We search 11 films with (100) faces for an ionisation energy of 5.4 eV within 0.2 eV, running LDA in VASP on one candidate after another.

We already know the band gap of each candidate from earlier calculations, listed here.

```
candidate      crystal structure                     film  band gap (eV)
Bi2TeO2(100)              I4/mmm                    3.9 Å          0.806
SiO2(100)               P4_12_12                    4.9 Å          5.703
ZrO2(100)                 Pca2_1                   10.4 Å          3.448
Bi2Se3(100)                 Pnma                   17.5 Å          0.851
Zn3SeS2(100)                Imm2                    7.6 Å          2.278
HfO2(100)               P4_2/nmc                    3.5 Å          3.792
Ba2Cu2O3(100)                  –  13 Å, Ba at the surface          1.734
LaLuO3(100)                 Pnma                    8.8 Å          3.176
CO2(100)                P4_12_12                    6.0 Å          4.588
Ga3Sb2As(100)              I-4m2                    4.2 Å          0.740
Si3Ge(100)                  C2/m         12.6 Å, H-capped          0.737
```

Within films with (100) faces, a larger band gap mostly means a higher ionisation energy, as earlier results show. This trend steers the selection.

The first candidate is Ga3Sb2As(100), with an ionisation energy of 5.0 eV.

To raise the value, we pick a crystal with a larger band gap, Bi2Se3(100) at 0.851 eV. It gives 5.4 eV.

That result matches the target within the tolerance, and this crystal is the one the search looks for.